## Searching crystals of space group Cm that contain oxygen for a wanted minimum direct gap

Among 13 crystals of space group Cm that contain oxygen, we looked for one with a minimum direct gap of 0.7 eV, within 0.1 eV. The minimum direct gap was calculated with r2SCAN in GPAW, candidate by candidate.

The formation energy of every candidate was already known from earlier calculations. Here they are.

```
candidate      formation energy (eV/atom)
MgSiO3                             -2.661
ScAl2InO6                          -2.922
Mg2CdGeO4                          -1.746
Zr3Hf3N4O6                         -2.945
Hf3Ti3N4O6                         -2.751
Ta3SbN4O4                          -1.690
Zn3CdO4                            -1.480
LuScTa2O8                          -3.441
Hf2TiGeO8                          -3.040
KPH2SO3                            -1.602
LaAl2Bi5O12                        -2.028
Ta2Nb4O15                          -2.930
ZrSi2Ge4SnO16                      -2.217
```

Earlier results for crystals of space group Cm that contain oxygen showed a pattern. Those with a higher formation energy mostly had a smaller minimum direct gap. This guided the choice.

We started with KPH2SO3. It gave 5.3 eV. That was too high. So a crystal with a higher formation energy came next: Zn3CdO4, with -1.480 eV/atom. It gave 0.7 eV. This crystal met the target of 0.7 eV. The search ended.